The band gap of GaAlN2 (P3m1) depends on the biaxial strain in the (0001) plane, and PBE runs in PySCF are used to find where it reaches 2.59 eV, within 0.02 eV. Runs are available only at the following settings: -1.5, -0.75, 0, +0.75 and +1.5 %.

Starting at +1.5 %, the run returns 2.56 eV.

With the first run at an end of the range and its value too low, only one direction is left to explore. The workflow continues with 0 %: 2.69 eV.

With the target bracketed by 0 % and +1.5 %, the search continues at +0.75 %, which gives 2.65 eV.

Between +0.75 % and +1.5 % the result passes the target of 2.59 eV, but both values stay outside the tolerance and no further setting is available. The best result is 2.56 eV, at +1.5 %. A straight line through the two results reaches the target at about +1.25 %.